Which of 14 crystals of space group C2 has a longitudinal speed of sound of 8.010 km/s, within 0.200 km/s? Candidates are calculated one by one with r2SCAN in the unnamed code.

The mean atomic mass is already known for every candidate:

\begin{tabular}{lr}
\hline
candidate & mean atomic mass (u) \\
\hline
ScGaSi2O7 & 25.71 \\
ScInSi2O7 & 29.81 \\
Ga6Sb2AsP3 & 69.14 \\
Si3Ge3N8 & 29.59 \\
In2Cu2Se3S & 78.21 \\
LaYNb2O8 & 45.13 \\
LaYTa2O8 & 59.81 \\
LuYTa2O8 & 62.81 \\
Hf6Ta2Si2GeC & 131.14 \\
Zn2Ge2SbP3 & 61.34 \\
Ga4Cu2P2SeS3 & 53.59 \\
Zn3SiGe2P6 & 46.28 \\
ScAlSi2O7 & 21.83 \\
Li2In2SeS3 & 52.33 \\
\hline
\end{tabular}

Among crystals of space group C2, those with a higher mean atomic mass mostly have a lower longitudinal speed of sound, according to earlier results. The choice follows that.

1. To begin, ScGaSi2O7 was calculated. It gives 8.466 km/s.
2. Too high. A crystal with a higher mean atomic mass comes next: ScInSi2O7, at 29.81 u. It gives 7.988 km/s.

That matches 8.010 km/s within the tolerance, so this is the crystal.